# A chosen volume per atom for SnPb3S4 (Cmmm), reached by varying the pressure

The aim is to find the pressure at which SnPb3S4 (Cmmm) has a volume per atom of 23.742 Å³, to within 0.100 Å³. The runs use PBEsol in VASP. The available settings are 0, 2, 4 and 6 GPa, and no others.

The search begins at 6 GPa, with a result of 23.153 Å³. The value so far is too low. Since pressure lowers the volume per atom, the next setting to try is 4 GPa. It gives 23.734 Å³. Close enough to the target of 23.742 Å³. The search ends after two runs.